This memo reports a search among 10 crystals of three elements for one with an entropy at 298 K of 25.5 J/(K·mol of atoms), to within 0.7 J/(K·mol of atoms). Candidates are calculated one after another with PBEsol using VASP. The table below lists the mean nearest-neighbour distance of each candidate, taken from earlier calculations.

```
candidate  structure  mean nearest-neighbour distance (Å)
SiGe2C         P-4m2                                2.141
Sc4Cu3Ru       Im-3m                                2.770
Nb6SnPb         Pm-3                                2.676
CaMg7Ge4       P-43m                                2.779
Ta2VB6          R-3m                                1.954
CaTiO3           R-3                                1.960
Ga3InP4        I-42m                                2.377
NbVIr6         Fm-3m                                2.717
Al3Sb2P        I-4m2                                2.540
GaInN2          P3m1                                1.993
```

Earlier results for crystals of three elements show that those with a larger mean nearest-neighbour distance mostly have a higher entropy at 298 K. This guides the choice of candidates.

Run 1: GaInN2, with 20.1 J/(K·mol of atoms). The value is below target. A larger mean nearest-neighbour distance should help, so Ga3InP4 (mean nearest-neighbour distance 2.377 Å) was run next and gives 28.0 J/(K·mol of atoms). Next, SiGe2C, picked for its smaller mean nearest-neighbour distance of 2.141 Å because the last value was too high. It returns 21.6 J/(K·mol of atoms). Search status: closed without a match. Based on the results so far and the rule guiding the search, the wanted crystal should have a mean nearest-neighbour distance between 2.141 Å and 2.377 Å. None of the untried candidates falls in that range. The closest result was that of Ga3InP4, at 28.0 J/(K·mol of atoms).